## Debye temperature across crystals that contain nitrogen: searching for a target value

The question is which of 16 crystals that contain nitrogen has a Debye temperature of 555.45 K, within 20.00 K. The Debye temperature is calculated with MACE-MPA-0 in MACE 0.3.16, one candidate at a time. The mean atomic mass of each candidate, known in advance, is listed here.

```
candidate    structure  mean atomic mass (u)
Ge2SiN4         spinel                    33
Sc3AlGaInN6         Cm                    36
MgGeAsN           P3m1                    46
ZrV2N3            C2/m                    39
Nb5C2N3           R-3m                    53
Ti2CrCN2          P3m1                    31
Zn3N2           I4/mmm                    45
RuMo3N4          P-6m2                    56
Nb3InN4          Pm-3m                    56
CrMoN           P4/nmm                    54
TiMo3N4          P-3m1                    49
HfVN2           P4/mmm                    64
ZrVN2            P-6m2                    43
ZrHfTiN3         P-3m1                    60
YSc2InN4         I-4m2                    44
Hf4CrN5           I4/m                    84
```

Earlier results for crystals that contain nitrogen show that those with a higher mean atomic mass mostly have a lower Debye temperature. That is a useful guide when choosing the next candidate.

1. For MgGeAsN, the first one tried, the Debye temperature is 371.17 K.
2. To bring the value up, the next candidate needs a lower mean atomic mass. That is Ti2CrCN2, with 31 u, which gives 833.81 K.
3. The linear estimate through the last two runs is a mean atomic mass near 40 u. The best match left is ZrV2N3, with 39 u, giving 563.46 K.

So this crystal is the one, found after three runs.